For In4TeSe2S (Cm) I looked for the biaxial strain in the (001) plane that gives a volume per atom of 29.4 Å³, accepting a deviation of up to 0.1 Å³. The calculations were done with r2SCAN in VASP. For this check, calculations are possible at 0, +0.75, +1.5 and +2.25 % only, and I cannot add intermediate settings.

A first calculation at 0 % yields 29.1 Å³.

Status: the value is too low. From physics, stretching a crystal usually gives it more volume. I therefore ran +1.5 % next, which returned 29.7 Å³.

A linear estimate from the last two points puts the target near +0.75 %. I ran the closest setting, +0.75 %, and got 29.4 Å³.

The result is within tolerance of the target, so no further runs are needed. Total: three runs.